A crystal with the chosen electron affinity among single layers

I am looking for a crystal among 13 single layers whose electron affinity is 4.48 eV, within 0.10 eV. Each candidate is calculated in turn with HSE06 in VASP. These calculations start from structures relaxed earlier with PBEsol. Below, the candidates are listed with their band gap, taken from earlier calculations.

```
candidate    band gap (eV)
ZnCdF4                 6.3
Sb2As2Te5S             0.8
GeIBr                  2.7
MgI2                   4.6
ZrTiSnSe6              0.8
Mo3Se2S4               2.3
ZrSnN2Cl2              2.5
SnPbO2                 3.3
PtSnSe2S2              1.6
Zr2Ti2Se3S5            0.6
Bi3SbTe4Se2            1.2
BiI3                   3.3
CdNi2Cl6               4.3
```

The choice is guided by earlier results for single layers. In these, crystals with a larger band gap mostly have a smaller electron affinity.

1. I start with ZnCdF4, which gives 4.15 eV.
2. Since the value is too low, a smaller band gap is needed. MgI2 has 4.6 eV and gives 2.42 eV.
3. The result for MgI2 moved away from the target, against the rule of thumb, so band gap is not all that matters. The search continues. Since the value is too low, a smaller band gap is needed. Bi3SbTe4Se2 has 1.2 eV and gives 4.52 eV.

This is the crystal that was looked for, so the search ends here.